# Target mean nearest-neighbour distance of Sb2S3 (R-3m): scan in biaxial strain in the (0001) plane

For Sb2S3 (R-3m), the biaxial strain in the (0001) plane is varied until the mean nearest-neighbour distance is within 0.001 Å of 2.697 Å. All runs use r2SCAN+D4 in VASP. No runs are provided outside the set -0.75, 0, +0.75 and +1.5 %.

Run 1: 0 %, result 2.703 Å. The current value is too high. Since stretching a crystal usually moves its atoms apart, the next setting is -0.75 %, which gives 2.697 Å. This is within the tolerance, and the search ends.